# A lattice parameter a to order: picking from crystals of space group P-3m1 that contain tin

To find which of 9 crystals of space group P-3m1 that contain tin reaches a lattice parameter a of 4.28 Å, to within 0.02 Å, the candidates go through MS2 calculations in VASP 6.6.1 one at a time. We already have the mean atomic mass of each crystal, as listed here.

```
candidate,mean atomic mass (u)
CuPd5Sn6,109.0
CuAg5Sn6,109.6
GeSn2Te3,115.5
CoCuSn2,90.0
CuAu5Sn6,146.7
Ni5CuSn6,89.1
Co5CuSn6,89.2
Li2SnN2,32.1
SiSn,73.4
```

Among crystals of space group P-3m1 that contain tin, a higher mean atomic mass has mostly gone with a larger lattice parameter a in earlier results, and the search uses this to pick candidates. Calculated first, CoCuSn2 yields a lattice parameter a of 3.96 Å. The result is too low. Aiming higher, we pick a candidate with a higher mean atomic mass, namely GeSn2Te3 with 115.5 u, and obtain 4.31 Å. A linear estimate from the last two results points to a mean atomic mass near 113.3 u. The closest remaining candidate is CuAg5Sn6, with 109.6 u, and its result is 4.28 Å. This crystal meets the target, and the search stops here.